We look for the number of layers that brings the electron affinity of BAs (P6_3/mmc) to 4.806 eV, allowing a tolerance of 0.040 eV. The calculations use rev-vdW-DF2 in CP2K. Since calculations could be done at 1, 2, 3 and 4 layers only, the question must be answered among these values.

The first run, at 1 layer, gives 4.117 eV. The first run used a setting at the end of the available range, and its result was too low. Only settings on one side therefore remain, and the next to try is 2 layers, which gives 4.612 eV. Moving in the same direction again, to 4 layers, gives 4.911 eV. The results at 2 layers and 4 layers bracket the target. A run at 3 layers, between them, yields 4.816 eV. That is close enough to 4.806 eV, and the search stops after four runs.